**Setting the lattice parameter a of GaP (zinc blende) by variation of share of Ga replaced by Al**

Calculations (PET-MAD-S 1.6+D3(BJ), UPET) are used to find at which share of Ga replaced by Al the lattice parameter a of GaP (zinc blende) equals 5.4216 Å, to within 0.0010 Å. Calculations can be carried out at 0, 25, 50, 75 and 100 % and at no other settings.

The first run is made at 75 %. Result: 5.4444 Å.

This is too high. The direction is not known from one run, so a second run is made at 50 %. It gives 5.4382 Å.

Since the last step fell short, the setting is moved on to 25 %, which gives 5.4307 Å.

Right direction, too short a step. A run further on, at 0 %, gives 5.4215 Å.

This falls within the tolerance, so no further settings were tried.